The aim here is to find the pressure at which Nb2PbBi2O9 (I4/mmm) has a lattice parameter a of 3.894 Å to within 0.003 Å. We address this with PET-OMAD-S+D3(BJ) in UPET. Runs are available at 0, 4, 8 and 16 GPa and at no other settings.

The first run, at 16 GPa, gives 3.841 Å. The value so far is too low. Since pressure usually shortens the lattice parameters, the next run moved to 8 GPa, which gave 3.863 Å. From a straight line through the last pair of results, the target should be reached near -3.3 GPa. The nearest setting available to us is 0 GPa, and it yields 3.894 Å. This is within the tolerance of the target value, so the search ends here after three runs.